We have 11 films that contain indium and want the one whose surface energy is 0.30 J/m², within 0.02 J/m². Each candidate gets its own SevenNet-l3i5 calculation in SevenNet 0.13.0, one after another.

Each candidate's mean nearest-neighbour distance is already known from earlier calculations, and the table below lists them:

| candidate | crystal structure | film | mean nearest-neighbour distance (Å) |
|---|---|---|---|
| AlGa2InP4(010) | Cm | 7.9 Å | 2.3726 |
| Sc3In2N5(110) | I4/mmm | 6.8 Å | 2.2370 |
| AlGaIn2As4(010) | Cm | 10.4 Å | 2.5217 |
| InCuAu(001) | Cmcm | 11.3 Å | 2.7525 |
| ScInCu2O4(11-20) | P-3m1 | 6.5 Å | 1.8950 |
| InP(110) | zinc blende | 12.6 Å | 2.5617 |
| InAuO2(10-10) | R-3m | 4.8 Å | 2.0386 |
| InSb(110) | zinc blende | 11.7 Å | 2.8649 |
| In2SbAs(11-20) | P3m1 | 4.5 Å | 2.7134 |
| InAs(10-10) | wurtzite | 14.9 Å | 2.6497 |
| In3AsP2(100) | I-4m2 | 4.3 Å | 2.5465 |

So, going by earlier results for films that contain indium, a larger mean nearest-neighbour distance mostly means a lower surface energy, and that is how the candidate is chosen.

The first calculation is for Sc3In2N5(110), and the result is 0.88 J/m². We're above the target, so we pick InSb(110), whose mean nearest-neighbour distance of 2.8649 Å is larger. That gives 0.30 J/m². That matches the target of 0.30 J/m², so this is the crystal the search was after.